This section searches for the share of Cu replaced by Ag at which CuSn (NiAs type) has a lattice parameter c of 5.1418 Å, within 0.0300 Å. The runs use HSEsol in the unnamed code. The data set covers 0, 33.3, 66.7, 83.3 and 100 % and no intermediate settings.

Starting at 0 % gives a value of 4.9815 Å. With the first run at an extreme setting and a result below the target, there is no room to go further out. The search continues with 33.3 % and obtains 5.1547 Å.

Since this lies within the tolerance of the target, no further runs are needed. For exactly 5.1418 Å, interpolation between the runs gives a setting of about 30.8 %.